## Selecting from crystals of space group Cm a crystal with a chosen longitudinal speed of sound

Here the search runs over 13 crystals of space group Cm. The aim is a longitudinal speed of sound of 4.084 km/s, within 0.100 km/s, and each candidate is calculated separately with PBEsol in the unnamed code. The table below lists the volume per atom of each candidate, as known from earlier calculations.

| candidate | volume per atom (Å³) |
|---|---|
| Cu2HgSiTeSeS2 | 21.595 |
| CrPd3Pt | 14.315 |
| Cd6SeS5 | 25.238 |
| Mg3Be2CdTe6 | 29.265 |
| Zr3HfSi8 | 16.196 |
| Mg2ZnCd3O6 | 13.860 |
| Ga3BSb3N | 21.470 |
| HfTiPb2N4 | 16.612 |
| In7AsP6 | 25.766 |
| AlGaInN3 | 12.259 |
| Cs2LiGaH5F | 16.096 |
| WSnO5 | 12.740 |
| ScAl3Ga2N6 | 11.352 |

Among crystals of space group Cm, a larger volume per atom has mostly gone together with a lower longitudinal speed of sound in earlier results, and the search makes use of this.

The search starts with AlGaInN3. Its longitudinal speed of sound is 7.116 km/s. This is too high, so the next candidate should have a larger volume per atom: Cu2HgSiTeSeS2, with a volume per atom of 21.595 Å³. It gives 4.109 km/s. This crystal satisfies the search, which ends here after two runs.